### Which of the films that contain silicon has the wanted work function

One candidate at a time, PBE calculations in the unnamed code give the work function of 9 films that contain silicon until one reaches 3.71 eV, within 0.04 eV. Known from earlier calculations, the mean nearest-neighbour distance values of the candidates are as follows.

```
candidate,crystal structure,film,mean nearest-neighbour distance (Å)
GdPdRuSi2(100),I-4m2,8.2 Å,2.5195
CoSi(110),CsCl type,17.7 Å,2.3680
Co6MoSi6(10-11),P6/mmm,11.0 Å,2.3271
Si3GeSnC3(11-20),P3m1,8.5 Å,1.9587
HfVSi4(010),Amm2,8.9 Å,2.4898
ScNbSi2(010),Pmc2_1,10.4 Å,2.5326
TiVCo2Si2(100),Pmn2_1,5.4 Å,2.3261
Si2GeSn(110),P4/mmm,10.9 Å,2.6395
Hf2TiSi6(110),–,"11 Å, Ti at the surface",2.5092
```

In earlier results on films that contain silicon, mean nearest-neighbour distances and work functions mostly move in opposite directions: a larger mean nearest-neighbour distance, a smaller work function. That guides the choice.

First up: Co6MoSi6(10-11). Result: 4.95 eV. The last result is above the target, so the search moves to a larger mean nearest-neighbour distance. ScNbSi2(010), with 2.5326 Å, gives 3.71 eV. The search ends here, after two runs. This crystal is the one sought.